For In2Ge2Te4S (Cm), the question is which pressure yields a lattice parameter b of 5.778 Å, within 0.010 Å. The answer is sought through MACE-MPA-0 calculations performed with MACE 0.3.16. The admissible settings are limited to 0, 2, 4 and 8 GPa.

The run at 0 GPa returns 5.871 Å. At this stage the result is too high. It is known that pressure usually shortens the lattice parameters. The search therefore moves to 4 GPa, where the value is 5.771 Å. With this result inside the tolerance, the search stops.